### The lattice parameter a of crystals of the CsCl type and the search for a match

We want a crystal with a lattice parameter a of 3.1994 Å, to within 0.0100 Å, from a list of 12 crystals of the CsCl type. The calculations, with revPBE in SIESTA 5.4.2, go one candidate at a time. We already know the mean atomic mass of all candidates. The table lists it.

<table>
<tr><th>candidate</th><th>mean atomic mass (u)</th></tr>
<tr><td>GaRu</td><td>85.4</td></tr>
<tr><td>NbV</td><td>71.9</td></tr>
<tr><td>ZrIr</td><td>141.7</td></tr>
<tr><td>AlCu</td><td>45.3</td></tr>
<tr><td>ZrPt</td><td>143.2</td></tr>
<tr><td>ZnCu</td><td>64.5</td></tr>
<tr><td>ZnAg</td><td>86.6</td></tr>
<tr><td>AlAg</td><td>67.4</td></tr>
<tr><td>WMo</td><td>139.9</td></tr>
<tr><td>TiRu</td><td>74.5</td></tr>
<tr><td>TiPt</td><td>121.5</td></tr>
<tr><td>ZnAu</td><td>131.2</td></tr>
</table>

For crystals of the CsCl type, earlier results suggest a useful rule: where the mean atomic mass is higher, the lattice parameter a is mostly larger too. This helps decide which candidate to try.

For AlCu, tried first, the lattice parameter a is 3.0192 Å. This is too low, so the next candidate should have a higher mean atomic mass: ZnAg, with 86.6 u. It gives 3.2092 Å. That result lies within the tolerance, which makes this crystal the one being sought. The search ends after two runs.